The question here is at which biaxial strain in its plane the band gap of GeSe (single layer) reaches 0.964 eV, within 0.008 eV. Calculations with LDA in CP2K are used to answer it. Only the settings 0, +0.5, +1 and +1.5 % can be used for the calculations.

At 0 %, the first calculation gives 0.836 eV. The starting setting sat at the edge of what is available, and the value it produced is too low. That leaves only settings on one side. Running +1 % next gives 0.948 eV. The last step went the right way but not far enough, so the next run is at +1.5 %, further on. It gives 0.987 eV. Between +1 % and +1.5 %, two adjacent settings, the result passes through 0.964 eV, yet neither setting lands within the tolerance. The closest result is 0.948 eV, from +1 %. A linear estimate places 0.964 eV at roughly +1.21 %.